This entry records a search for the biaxial strain in the (001) plane at which VO2 (P4_2/mnm) has a volume per atom of 9.44 Å³, to within 0.01 Å³. All runs use PET-OMAD-S in UPET. No settings other than -0.5, 0, +0.5 and +1 % could be computed in this series.

The series began at +1 %, with a result of 9.62 Å³. Given that stretching a crystal usually gives it more volume, a value that is too high indicates on which side the next setting should lie. Accordingly, 0 % was chosen and gave 9.50 Å³. A linear estimate from the last two results places the target near -0.50 %. The run at -0.5 %, the closest setting available, gave 9.44 Å³. This result falls within the accepted tolerance around the target of 9.44 Å³. No further setting was tested.